Selection of crystals of the CsCl type by melting point

Starting from 13 crystals of the CsCl type, candidates were calculated one by one with r2SCAN in VASP to find one with a melting point of 1192 K, within 70 K. Melting was simulated with a machine-learned potential, and the result corrected to r2SCAN. The table below lists the shear modulus of the candidates, taken from earlier calculations.

```
candidate	shear modulus (GPa)
ZrRu	89.99
AlRu	118.48
CsCl	11.18
BeNi	104.74
GaIr	59.01
RbAu	9.16
InPd	33.62
MgAu	33.23
MgRh	65.87
CsBr	9.50
AlPd	59.06
KBr	10.15
TiRu	118.79
```

In earlier results for crystals of the CsCl type, those with a higher shear modulus mostly also had a higher melting point, and this trend guided the search. The search started from BeNi, which gave 1919 K. Being too high, this pointed to a crystal with a lower shear modulus. The choice was MgRh, with 65.87 GPa, and it gave 1704 K. This was too high, so a crystal with a lower shear modulus came next: InPd, with a shear modulus of 33.62 GPa. It gave 1165 K. This crystal met the target of 1192 K and was therefore the one sought.